Selecting from crystals that contain silicon by effective hole mass

The question here is which of the 10 crystals that contain silicon comes to an effective hole mass of 0.776 mₑ, to within 0.070 mₑ. Calculations are done one candidate at a time, with r2SCAN in the unnamed plane-wave code.

The table below lists the band gap of each candidate, taken from earlier calculations.

| candidate | structure | band gap (eV) |
|---|---|---|
| Ag2SiSe3 | Cmc2_1 | 1.0 |
| SnSiO4 | Cmmm | 3.0 |
| ThHfSi2O8 | I-4m2 | 5.2 |
| MgMnCu4Si2S8 | Pm | 1.5 |
| Zn4SiGeSn2O12 | R3 | 2.5 |
| Si7SnC8 | Pm | 1.8 |
| Si7GeC8 | Pm | 2.4 |
| SiSn2N4 | P2_1/m | 1.5 |
| HfZn2SiO6 | R3 | 4.2 |
| Si7PbC8 | Pm | 1.2 |

For crystals that contain silicon, earlier results link a larger band gap to a larger effective hole mass in most cases, so candidates were chosen with this in mind.

1. Starting with SiSn2N4, the calculated effective hole mass is 1.653 mₑ.
2. The value is above the target, so Ag2SiSe3 is chosen for its smaller band gap of 1.0 eV. Its result is 0.751 mₑ.

This crystal meets the target within the tolerance, and the search finished after two runs.